Calculations with PBEsol in VASP were used to find at which biaxial strain in the (001) plane the density of YScTa2O8 (P2) came to 7.23 g/cm³, within 0.01 g/cm³. At no setting other than -1.6, -0.8, 0, +0.8 and +1.6 % was a run possible.

The run at -1.6 % came first and gave 7.31 g/cm³. The value so far was too high. Since stretching a crystal usually lowers its density, the next run used 0 %, which gave 7.15 g/cm³. From the last two runs, a linear estimate placed the target at roughly -0.80 %. The nearest setting available was -0.8 %, which gave 7.23 g/cm³. This lay within the tolerance, and no further settings were tried.